For Ti2NbVO8 (Immm), the volume per atom is to be brought to 10.510 Å³, within 0.030 Å³, by choosing the biaxial strain in the (010) plane. Calculations with PBEsol in Quantum ESPRESSO 7.5 at different settings settle the question. Calculations are available only at -2.4, -1.6, -0.8 and 0 %, so the answer has to be chosen from among these settings.

At 0 %, the first run gives a value of 10.565 Å³. As the value we have is too high, we use the fact that stretching a crystal usually gives it more volume to decide where to go next. This points to -0.8 %, for which the calculation gives 10.427 Å³. Since no further setting lies between -0.8 % and 0 %, and neither of their results is within the tolerance of the target, no setting satisfies the condition. The closest is 0 %, which gives 10.565 Å³. Linear interpolation between the two results suggests that 10.510 Å³ would be met at about -0.32 %.